Problem: at which share of N replaced by C does the gap between filled and empty levels of BN (sheet) reach 1.566 eV, to within 0.070 eV? We answer this with HSE06@PBE calculations in GPAW. We did not relax the structures again, since they had already been relaxed with PBE. Keep in mind that calculations are available only at 0, 6.25, 11.11 and 25 %, so the answer has to be one of these settings.

We start at 11.11 % and obtain 1.715 eV. The value is above the target. With only one point we cannot yet tell the direction, so we try 6.25 %, which gives 2.016 eV. The last step went the wrong way, so we try 25 %, on the other side. This gives 1.534 eV. This is within the tolerance, so the search stops here. If we interpolate between the runs, we expect precisely 1.566 eV at about 22.54 %.

To close, the table shows all runs in the order in which they were made.

```
share replaced (%),gap between filled and empty levels (eV)
11.11,1.715
6.25,2.016
25,1.534
```